Adjusting pressure to reach a target density for GaAlN2 (R3m)

Search over pressure for GaAlN2 (R3m): the density should come to 4.85 g/cm³ within 0.01 g/cm³. Calculations: PBEsol, VASP 6.6.1. Calculations can be done at 0, 1.5, 3 and 4.5 GPa only.

Run 1 at 0 GPa yields 4.74 g/cm³. The last result is too low, and pressure raises the density. The next run therefore uses 3 GPa and gives 4.81 g/cm³. From a linear estimate, the target lies at about 4.7 GPa. Running the nearest setting, 4.5 GPa: 4.85 g/cm³. This meets the target within the tolerance, and no further runs are needed.

Runs, in the order made:

```
pressure (GPa),density (g/cm³)
0,4.74
3,4.81
4.5,4.85
```